# Selection from crystals of space group Imm2 by Young's modulus

The aim is to find, among 10 crystals of space group Imm2, one with a Young's modulus of 34 GPa, within 5 GPa. Candidates are calculated one by one with PET-OMat-S+D3(BJ) in UPET 0.3.1.

The volume per atom of each candidate is known from previous calculations:

```
candidate,volume per atom (Å³)
Ga5AsP4,20.69
Al5B2P7,17.42
ScAlGaN3,9.74
In5AsP4,26.14
Zr3Ge3N8,12.19
Al5AsP4,20.72
Cd4HgTe3Se2,32.28
AlGa4In2As7,24.44
Zn2HgSe2S,23.65
AgSi2P3,19.01
```

The choice follows a trend seen in earlier results for crystals of space group Imm2: where the volume per atom is larger, the Young's modulus is mostly lower.

1. The search starts with Al5AsP4, which gives 114 GPa.
2. This is too high, so the next candidate has a larger volume per atom: In5AsP4, with 26.14 Å³. It gives 76 GPa.
3. Joining the last two results by a straight line, the target corresponds to a volume per atom near 32.13 Å³. Next is Cd4HgTe3Se2, at 32.28 Å³, giving 34 GPa.

It matches the target of 34 GPa. Search complete after three runs.